Finding the strain along [111] under uniaxial stress at which BaTiO3 (cubic perovskite) reaches a set minimum direct gap

The minimum direct gap of BaTiO3 (cubic perovskite) should reach 1.836 eV within 0.020 eV. The strain along [111] under uniaxial stress is varied to find the point. Method: PBEsol, program: the unnamed code. Calculations can be done for -3.6, -2.4, -1.2 and 0 % and for no other settings.

Run 1, at −1.2 %: 1.802 eV. Below target. With one point the trend is unknown, so −2.4 % is tried next. Result: 1.706 eV. That step went the wrong way. Turning back to 0 % gives 1.893 eV. −1.2 % and 0 % are adjacent settings. Their results bracket the target of 1.836 eV. Neither lies within the tolerance. The nearer one is −1.2 %, giving 1.802 eV. The target would be reached at about −0.8 % on a straight line between them.